### LuH2 (fluorite): finding the share of Lu replaced by Ti that gives the wanted entropy at 298 K

For LuH2 (fluorite), which share of Lu replaced by Ti gives an entropy at 298 K of 10.97 J/(K·mol of atoms)? A result within 0.20 J/(K·mol of atoms) counts. We find out with PET-OMAD-S in UPET. The calculations can be done at 0, 25, 50 and 75 %. No other settings are available.

At 25 %, the first run gives 13.06 J/(K·mol of atoms). This is above the target. One point alone shows no direction, so we add a run at 50 %. It gives 11.41 J/(K·mol of atoms). We moved in the right direction but fell short. So we go on to 75 %. It gives 10.57 J/(K·mol of atoms). The settings 50 % and 75 % are neighbours, and the target of 10.97 J/(K·mol of atoms) lies between their results. Neither result is within the tolerance, though. The closest is 75 %, with 10.57 J/(K·mol of atoms). A straight line between the two results reaches the target at about 63 %.